# Progress report: searching crystals that contain arsenic for a given refractive index at 193 nm

This search covers 12 crystals that contain arsenic. The target is a refractive index at 193 nm of 1.38, with a tolerance of 0.05, and I calculate the candidates singly with r2SCAN in VASP.

Here are the known values of the band gap for the candidates, taken from earlier calculations.

```
candidate           band gap (eV)
CsZn4AsN2 (P4/mmm)          0.000
Mg2HgAs2 (P3m1)             0.221
ScAg2AsS4 (P2/m)            0.404
SiSnAs2 (I-42d)             0.000
Ba3AsPS8 (P3m1)             1.734
ZnBePb2As4 (I-42m)          0.000
BaSrAs2O6 (Cm)              1.618
MgAs3P (Pc)                 0.364
BAs (zinc blende)           1.377
CuSiAsS (R3m)               0.403
GaBSbAs (Pmm2)              0.000
CsMg4AsN2 (P4/mmm)          0.855
```

Earlier results for crystals that contain arsenic indicate that the refractive index at 193 nm tends to be higher when the band gap is larger, so I chose candidates with this in mind. I started with CuSiAsS. Its refractive index at 193 nm comes out as 2.02. The value is above the target. I therefore chose CsZn4AsN2, with its smaller band gap of 0.000 eV, and got 1.39. This is the crystal I was looking for, so the search ends after two runs.